The aim was to find the share of Ta replaced by Mo at which the density of TaB2 (P6/mmm) reached 7.5 g/cm³, within 0.2 g/cm³. Calculations with PBEsol in VASP 6.6.1 were used. Runs were possible only at 0, 33.3, 66.7 and 100 %.

The first run, at 33.3 %, gave 10.8 g/cm³. Since the result was too high and the direction was not yet known, a run at 0 % was added. It returned 12.4 g/cm³. Since the last step had moved away from the target, 66.7 % was tried next, on the opposite side. It returned 9.2 g/cm³. The last step went the right way but not far enough, so the next run was at 100 %. It gave 7.5 g/cm³. As this lay within the tolerance, the search stopped here, having used four runs.